**A target electron affinity among films that contain aluminium**

Here we have 11 films that contain aluminium, and we want the one whose electron affinity is 4.487 eV, give or take 0.100 eV. The electron affinity of each candidate gets calculated with PBEsol in Quantum ESPRESSO 7.5, one after the other.

Here is the band gap for every candidate, taken from earlier calculations:

| candidate | crystal structure | film | band gap (eV) |
|---|---|---|---|
| Al3Ga2P5(010) | Cm | 3.9 Å | 2.0 |
| CaLaAlO4(100) | I4mm | 7.4 Å | 3.1 |
| Li4TaAlO6(010) | Amm2 | 10.3 Å | 3.3 |
| Al5Ga2In3N10(11-20) | – | 8 Å, Ga at the surface | 1.3 |
| AlGa2In2P5(010) | Cm | 5.9 Å | 0.5 |
| NbAlO4(010) | P2_12_12 | 9.9 Å | 2.4 |
| AlGaInP3(11-20) | P3m1 | 4.0 Å | 1.9 |
| AlCuTe2(110) | I-42d | 8.5 Å | 0.8 |
| AlInSbP(11-20) | P3m1 | 4.2 Å | 1.7 |
| Sc3Al2N5(010) | Immm | 6.6 Å | 0.9 |
| ScAlGa2O6(100) | – | 12 Å, Sc at the surface | 3.5 |

Here is what guides the choice: among films that contain aluminium, a larger band gap mostly goes with a smaller electron affinity, going by earlier results.

First up is CaLaAlO4(100), at 1.491 eV. Below the target. Next is AlCuTe2(110), whose band gap is smaller at 0.8 eV, giving 4.199 eV. A straight line through the last two results puts the target at a band gap of about 0.6 eV. Of the candidates left, AlGa2In2P5(010) is nearest, at 0.5 eV, and gives 4.920 eV. Between 0.5 eV and 0.8 eV: that's the band gap the wanted crystal should have, judging by the results and the rule we followed. Unfortunately, none of the untried candidates has a band gap in that interval, so there's nothing left to pick. Of the three runs we made, the one that got nearest was for AlCuTe2(110), at 4.199 eV.